Calculations with MACE-MPA-0+D3(BJ) in MACE 0.3.16 determine the share of Se replaced by S at which the lattice parameter b of In2TeSe (single layer) comes to 21.6674 Å, within 0.0200 Å. The accessible settings are limited to 0, 33.3, 66.7 and 100 %.

At 66.7 %, the first result is 21.4054 Å. The value is too low. With only one run, the direction is unknown, so 0 % is tried next and gives 21.6668 Å. This meets the target within the tolerance, and no further runs are needed.